**Finding a crystal with a given linear thermal expansion coefficient at 300 K among crystals that contain barium**

Suppose we want a crystal with a linear thermal expansion coefficient at 300 K of 11.35 ×10⁻⁶/K, give or take 0.20 ×10⁻⁶/K, among 8 crystals that contain barium. We calculate the linear thermal expansion coefficient at 300 K of the candidates one by one with r2SCAN, using VASP.

Earlier calculations already give the shear modulus of each candidate, as listed in the following table.

```
candidate,structure,shear modulus (GPa)
Ba2HfTiO6,Fm-3m,112.47
BaSrNbAlO6,F-43m,112.69
Ba2ZrTiO6,Fm-3m,107.63
BaSi2,P4_332,38.74
Ba2TiNbO6,Fm-3m,107.07
Ba2NbAlO6,Fm-3m,105.71
Ba5Se4S,Immm,23.45
BaH2,Pnma,18.24
```

Our choice was guided by earlier results for crystals that contain barium, which show that those with a higher shear modulus mostly have a smaller linear thermal expansion coefficient at 300 K.

Our first choice is BaSrNbAlO6, with a calculated linear thermal expansion coefficient at 300 K of 8.10 ×10⁻⁶/K. We need to bring the value up, so the next crystal should have a lower shear modulus. We pick BaSi2 (38.74 GPa) and get 11.36 ×10⁻⁶/K. This is the crystal we were looking for, so the search ends here after two runs.